Task: find the biaxial strain in the (001) plane at which the minimum direct gap of ZrHfO4 (I-4m2) reaches 3.99 eV, within 0.02 eV. Calculations with PBEsol in VASP answer this. At -1.5, 0, +1.5 and +3 % a run is possible, and at no other setting.

At 0 %, the first result is 4.25 eV. Too high so far. With a single point the direction is unknown, so +1.5 % is tried next, giving 4.11 eV. Drawing a straight line through the last two results puts the target at about +2.8 %. The run at +3 %, the nearest setting, gives 3.99 eV. This lies within the tolerance. Done in three runs.